I tried to identify which of 11 films that contain chromium has a maximum atomic spin moment matching 3.6 μB within 0.1 μB. For this I ran PBEsol calculations in SIESTA, one candidate at a time.

The table below lists the mean nearest-neighbour distance of each candidate, taken from earlier calculations.

| candidate | crystal structure | film | mean nearest-neighbour distance (Å) |
|---|---|---|---|
| Cr2SeO3(100) | – | 9 Å, Se at the surface | 1.927 |
| Cr3SbP2(001) | – | 9 Å, Sb at the surface | 2.353 |
| CrWSn4(0001) | – | 10 Å, W at the surface | 2.796 |
| CrO2(100) | – | 9 Å, O at the surface | 1.825 |
| CrSn2(0001) | – | 10 Å, Cr at the surface | 2.835 |
| Sr2CrO4(001) | I4/mmm | 19.1 Å | 2.085 |
| CrFeNiO3(001) | – | 13 Å, Cr at the surface | 2.078 |
| CrNi2S2(10-11) | – | 8 Å, Cr at the surface | 2.234 |
| Cr2SO3(100) | – | 9 Å, S at the surface | 1.893 |
| CrAg2O2(10-10) | P-3m1 | 7.6 Å | 2.038 |
| CrMoSn4(0001) | – | 10 Å, Mo at the surface | 2.794 |

My choice was guided by a trend in earlier results for films that contain chromium: those with a larger mean nearest-neighbour distance mostly also have a larger maximum atomic spin moment. My first calculation was for Cr2SO3(100), with a result of 2.4 μB. Since the result was below the target, I moved to a larger mean nearest-neighbour distance and tried CrMoSn4(0001) (2.794 Å), which gave 3.0 μB. The value was too low. I therefore picked CrSn2(0001), with a larger mean nearest-neighbour distance of 2.835 Å, and got 3.6 μB. I took this crystal as the answer, having made three runs.